Calculations with MACE-MPA-0+D3(BJ) in MACE are used to find the biaxial strain in the (0001) plane that gives TiSnSeS3 (P3m1) a density of 4.323 g/cm³, with a tolerance of 0.008 g/cm³. Runs are available at 0, +0.8, +1.6 and +2.4 % and at no intermediate or further settings.

The run at 0 % is the first and gives 4.375 g/cm³. The result so far is too high. Since stretching a crystal usually lowers its density, the next run used +1.6 %, which gave 4.271 g/cm³.

Drawing a straight line through the last two points puts the target near +0.80 %. The run at +0.8 %, the nearest available setting, gives 4.323 g/cm³. Since this is close enough to 4.323 g/cm³, the search is complete.

The runs described above are listed in the following table in order of execution.

```
strain (%)  density (g/cm³)
0                     4.375
1.6                   4.271
0.8                   4.323
```